For FeCoNiPt (Pmmm), the Fermi velocity depends on biaxial strain in the (001) plane. The aim is a value of 3.280 ×10⁵ m/s, within 0.010 ×10⁵ m/s. The calculations are done with PBEsol in VASP. The settings at which a calculation may be performed are restricted to -1, 0, +1 and +2 %.

A first calculation at +1 % gives 3.346 ×10⁵ m/s. The value is too high. With one run, the direction is open. A second run at 0 % yields 3.406 ×10⁵ m/s. Draw a straight line through the last two results. It meets the target near +2.1 %. The closest setting is +2 %, which gives 3.284 ×10⁵ m/s. This is within the tolerance. The search ends here.